Formation energy across crystals of four elements: a screening study

The question is which of 15 crystals of four elements has a formation energy of -1.3463 eV/atom, within 0.1000 eV/atom. The formation energy is calculated for one candidate at a time with PBEsol in the unnamed plane-wave code. Earlier calculations give the volume per atom of each candidate, as listed below.

\begin{tabular}{lrr}
\hline
candidate & structure & volume per atom (Å³) \\
\hline
ZnPb2Te2Se & I4/mmm & 29.579 \\
SrMnSeO6 & P312 & 12.437 \\
Al2Ga3SbN6 & P3m1 & 11.942 \\
ZnAg2SnS4 & I-42m & 22.245 \\
ZrV2CN2 & Imm2 & 9.845 \\
ZrTi2Cr2N5 & R3m & 9.468 \\
Zn2CdHgTe4 & R3m & 31.067 \\
CaHf2PbO6 & P4/mmm & 13.744 \\
AlGaIn2As4 & Cm & 25.297 \\
NiPd3Si3Ge & Pm & 14.208 \\
CuAu2PS4 & I-4 & 19.042 \\
AlGa3Te2S4 & Cm & 25.125 \\
SrHf2PbO6 & P4/mmm & 13.903 \\
CaFeSO & P6\_3mc & 16.357 \\
MgSn2Pb2Se5 & Imm2 & 26.152 \\
\hline
\end{tabular}

For crystals of four elements, earlier results point to a link: a larger volume per atom usually comes with a higher formation energy. The search uses this as a guide. For Zn2CdHgTe4, the first candidate, the formation energy comes out as -0.3099 eV/atom. Since the result is above the target, the next candidate has a smaller volume per atom. The choice is ZnAg2SnS4 (22.245 Å³), which gives -0.3884 eV/atom. The value lies above the target, so the search turns to a smaller volume per atom and takes NiPd3Si3Ge, at 14.208 Å³. This gives -0.5564 eV/atom. Too high. Next comes ZrV2CN2, whose volume per atom is smaller, at 9.845 Å³, and its result is -1.0840 eV/atom. This is too high, so a crystal with a smaller volume per atom is next: ZrTi2Cr2N5, with 9.468 Å³. It gives -1.3134 eV/atom. That value lies close enough to -1.3463 eV/atom, and this crystal ends the search after five runs.